# Finding the strain along [0001] under uniaxial stress at which Si5SnC6 (P3m1) reaches a target density

To locate the strain along [0001] under uniaxial stress at which Si5SnC6 (P3m1) attains a density of 4.047 g/cm³ within 0.006 g/cm³, we performed PBE calculations in VASP 6.6.1 at several settings. The setup permits computations at -2, -1, 0, +1 and +2 %, and no further settings are included in the series.

The first run, at 0 %, gives 4.014 g/cm³. As the current result is too low and stretching a crystal usually lowers its density, the search continues on the side this indicates, with -2 %. That run gives 4.077 g/cm³. The linear estimate from the last two runs places the target at roughly -1.0 %, so the next run is made at -1 %, the nearest setting available. It gives 4.045 g/cm³. With this value inside the tolerance, the search is complete after three runs.